**The effective electron mass of crystals that contain sulfur and the search for a target value**

This section identifies which of 9 crystals that contain sulfur has an effective electron mass of 0.628 mₑ, within 0.020 mₑ. We calculated candidates one by one with PBE+D3(BJ) in Quantum ESPRESSO 7.5. Earlier calculations give the band gap of every candidate. These values are listed below.

```
candidate,structure,band gap (eV)
Al4Te2SeS,P3m1,0.91
AlGaSeS,P3m1,1.22
In8TeSe6S,R3m,0.32
AlGaTl2Se3S,P3m1,0.32
BiSbS3,P2_1/m,0.46
As2S3,P-1,1.52
Al2Cu2Bi2S3Cl8,P6_3/m,1.21
GeSn3S8,P2/m,0.88
AlInS3,Cm,1.07
```

Earlier results for crystals that contain sulfur show that those with a larger band gap mostly have a larger effective electron mass. We used this to guide the choice.

The first candidate is In8TeSe6S. Its effective electron mass is 0.074 mₑ. The result falls short of the target. AlGaSeS, with its larger band gap of 1.22 eV, gives 0.539 mₑ. A straight line through the last two results points to a band gap near 1.39 eV. The nearest candidate left is As2S3 (1.52 eV), and it gives 0.625 mₑ. The result lies within the tolerance. This crystal is the one sought for a target of 0.628 mₑ, found after three runs.